At which pressure does the volume per atom of ZrTaN2 (P3m1) come to 13.94 Å³, within 0.02 Å³? Calculations with optB88-vdW in CP2K 2026.2 are used to answer this. Calculations are available only at the following settings: 0, 1.5, 3, 4.5 and 6 GPa.

Starting at 3 GPa, the calculation returns 14.03 Å³. It is known that pressure lowers the volume per atom. As the value was too high, the search moved to 4.5 GPa, and the result was 13.93 Å³. The result agrees with the target of 13.94 Å³ within the tolerance, so no further runs were made.